Which of the crystals that contain cadmium has the wanted mean nearest-neighbour distance?

I searched 8 crystals that contain cadmium for one with a mean nearest-neighbour distance of 2.97 Å, allowing 0.03 Å either way. The mean nearest-neighbour distance of each candidate came from a separate SevenNet-0 calculation in SevenNet. The table below gives the mean atomic mass of each candidate, which was known in advance.

```
candidate	structure	mean atomic mass (u)
CdZnS2	P3m1	60.5
Mg4CdS5	R3m	37.0
MgCd7O8	P3m1	58.7
Cd3PbS4	R3m	84.1
CeCdPd	P-62m	119.6
Mg3CdH6F2	Amm2	19.1
CaCdSn2O6	R3	48.6
Ba4TlCdSn2	R-3m	137.9
```

Among crystals that contain cadmium, a higher mean atomic mass has mostly gone with a larger mean nearest-neighbour distance in earlier results. I used that to guide the choice.

I started with Mg4CdS5, which gives 2.48 Å. Since the value falls short, the next candidate is Cd3PbS4, whose mean atomic mass of 84.1 u is higher. The result is 2.61 Å. This is less than the target, which points toward a higher mean atomic mass. CeCdPd, with 119.6 u, gives 2.93 Å. A linear estimate from the last two runs gives a mean atomic mass of roughly 124.0 u. The nearest crystal still available is Ba4TlCdSn2 (137.9 u), with a result of 3.69 Å. So the search ends here with no hit. It is worth seeing how that conclusion is reached. The results and the guiding rule together say the wanted crystal should have a mean atomic mass between 119.6 u and 137.9 u, and when I checked the candidates we had not run yet, none of them fell between those values. The closest result was CeCdPd's, at 2.93 Å.